The band gap across crystals with the zinc-blende structure and a match to the target

The question was which of these 11 crystals with the zinc-blende structure reaches a band gap of 1.74 eV, give or take 0.10 eV. I worked through them one by one with optB88-vdW in SIESTA 5.4.2. I already had the mean nearest-neighbour distance of every candidate from previous calculations, listed below.

| candidate | mean nearest-neighbour distance (Å) |
|---|---|
| ZnS | 2.3675 |
| InP | 2.5936 |
| CdS | 2.5676 |
| CdSe | 2.6797 |
| MgS | 2.4773 |
| AlP | 2.3979 |
| AlAs | 2.4953 |
| HgTe | 2.8352 |
| SiC | 1.9111 |
| BeSe | 2.2421 |
| SrO | 2.4234 |

I chose with one rule in mind: for crystals with the zinc-blende structure, earlier results show the mean nearest-neighbour distance and the band gap mostly move in opposite directions, so a larger mean nearest-neighbour distance points to a smaller band gap.

The first candidate was SrO. Its band gap is 2.53 eV.

That was too high. I tried InP next, with a mean nearest-neighbour distance of 2.5936 Å, which is larger, and found 0.37 eV.

Following a straight line through the last two results, the target lies at a mean nearest-neighbour distance of about 2.4856 Å. The nearest crystal left is MgS (2.4773 Å), and its result was 3.43 eV.

A linear estimate from the two latest results gives a mean nearest-neighbour distance near 2.5415 Å. I picked CdS, whose mean nearest-neighbour distance of 2.5676 Å is closest, and found 1.07 eV.

Joining the last two results with a straight line, I expected the target at a mean nearest-neighbour distance of roughly 2.5420 Å. So I took AlAs (2.4953 Å) and got 1.69 eV.

That makes this the crystal I was after, matching 1.74 eV closely enough.